### Using strain along [001] under uniaxial stress to steer Mg5Zn2O7 (I4/mmm) toward a chosen band gap

This search concerns Mg5Zn2O7 (I4/mmm): which strain along [001] under uniaxial stress gives a band gap of 2.254 eV, within 0.020 eV? Each run is a PBEsol calculation in SIESTA 5.4.2. Before these calculations, the structures were relaxed with PBE. The settings available for the runs are -2.4, -1.2, 0, +1.2 and +2.4 %, and no others.

The search opens with a run at 0 %, which gives 2.404 eV. Since the value is too high and one run cannot tell the direction, we also run at -1.2 %. The result is 2.486 eV.

A linear estimate based on the last two runs gives +2.2 %. Next is +2.4 %, the closest available setting, with a result of 2.244 eV. That result is close enough to the target of 2.254 eV, and we stop after three runs.